### CdO (rock salt): finding the share of Cd replaced by Mg that gives a chosen mean nearest-neighbour distance

For CdO (rock salt), the mean nearest-neighbour distance depends on the share of Cd replaced by Mg. Runs with PBEsol in VASP 6.6.1 are used to find where it equals 2.204 Å, within 0.010 Å. Runs are possible at 0, 25, 50, 75 and 100 % and at no other setting.

The first run, at 25 %, gives 2.313 Å.

With the value above the target, a probe at 75 % follows. It returns 2.198 Å. This value is close enough to the target of 2.204 Å. No further run is needed.